For WMo3N4 (P-6m2), the strain along [0001] under uniaxial stress is sought at which its mean nearest-neighbour distance comes to 2.1306 Å, within 0.0009 Å, by means of PBEsol calculations performed with VASP. Calculations are available only at -4.5, -3, -1.5 and 0 %, so the answer can be given only in terms of these settings.

A first calculation at -1.5 % gives a value of 2.1368 Å. The value obtained so far is too high, and since stretching a crystal usually moves its atoms apart, the next run was placed at -4.5 %, which gave 2.1253 Å. From a straight line through the last two results, the target should be reached at about -3.1 %, and the run at the nearest available setting, -3 %, yields 2.1306 Å. With this value inside the tolerance, the search is complete, having taken three runs in total.